Which of 11 crystals that contain carbon reaches a minimum direct gap of 4.44 eV, within 0.10 eV? To answer this, I computed the minimum direct gap of one candidate at a time with HSE06 in PySCF 2.15.1. The structures used here had been relaxed with PBEsol in advance. The mean atomic mass of each candidate is already known and is listed in the table below.

| candidate | structure | mean atomic mass (u) |
|---|---|---|
| SiC7 | P-43m | 14.0 |
| ZrC | zinc blende | 51.6 |
| SnC | P6_3mc | 65.4 |
| SiC3 | P-4m2 | 16.0 |
| SnC | wurtzite | 65.4 |
| SiC | P3m1 | 20.0 |
| TiSiC2 | P3m1 | 25.0 |
| Ca2Sc2As2C | P-6m2 | 47.4 |
| SiC | wurtzite | 20.0 |
| SiC | P6_3mc | 20.0 |
| TiC | zinc blende | 29.9 |

Among crystals that contain carbon, a higher mean atomic mass has in earlier calculations mostly gone together with a smaller minimum direct gap, and I relied on this to choose the next candidate.

I started the search with Ca2Sc2As2C, whose minimum direct gap came out as 0.18 eV.

The result lies below the target, which calls for a lower mean atomic mass. I took SiC3, at 16.0 u, and its calculation gave 3.22 eV.

The value falls short of the target. I therefore chose a candidate with a lower mean atomic mass, namely SiC7 (14.0 u), and obtained 4.41 eV.

With this result inside the tolerance, I identified this crystal as the one sought.